### Biaxial strain in the (010) plane needed to reach a target mean nearest-neighbour distance in Si5Ge6Sn (C2)

We look for the biaxial strain in the (010) plane at which the mean nearest-neighbour distance of Si5Ge6Sn (C2) equals 2.402 Å, allowing a tolerance of 0.002 Å. The answer comes from calculations with PBEsol in the unnamed code. The data set covers the settings -2, -1, 0, +1 and +2 % and no others.

The search starts at 0 %, and the value there is 2.412 Å. The value so far is too high. Since stretching a crystal usually moves its atoms apart, the next setting to try is -1 %, which gives 2.403 Å. The value is within the tolerance, which completes the search after two runs.